Finding the pressure that gives MgCu2SiO4 (P-3m1) its wanted lattice parameter c

The task: find the pressure that gives MgCu2SiO4 (P-3m1) a lattice parameter c of 11.3630 Å, within 0.0080 Å. We use rigid-ion Morse in LAMMPS 22 Jul 2025. The available runs use 0, 3, 6 and 9 GPa, and nothing lies in between.

The first run, at 0 GPa, gives 11.4277 Å.

The current result is too high. Since pressure usually shortens the lattice parameters, the next run moves to 3 GPa, which gives 11.3803 Å.

The direction is right, the step too small. At 9 GPa, further along, we obtain 11.3049 Å.

The target falls between the values at 3 GPa and 9 GPa. We therefore choose 6 GPa, between the two, and get 11.3402 Å.

The search ends without a setting that fits. The results for the neighbours 3 GPa and 6 GPa enclose the target of 11.3630 Å, but each misses it by more than the tolerance. The best available choice is 3 GPa, which gives 11.3803 Å, while a straight line between the two points reaches 11.3630 Å at about 4.3 GPa.